Setting the minimum direct gap of GeSn3O8 (P2) through the strain along [010] under uniaxial stress

For GeSn3O8 (P2), a minimum direct gap of 2.00 eV is wanted, within 0.01 eV. The strain along [010] under uniaxial stress that gives it is found from rSCAN calculations in VASP. No settings other than -1, 0, +1 and +2 % can be used for the runs.

The search is started at 0 %. The result is 2.08 eV. This result is too high. To find the direction, a second run is needed. At −1 %, it gives 2.11 eV. The last two runs are joined by a straight line. It meets the target at about +2.7 %. At +2 %, the nearest setting, 2.00 eV is found. The result is close enough to 2.00 eV, and the search is complete.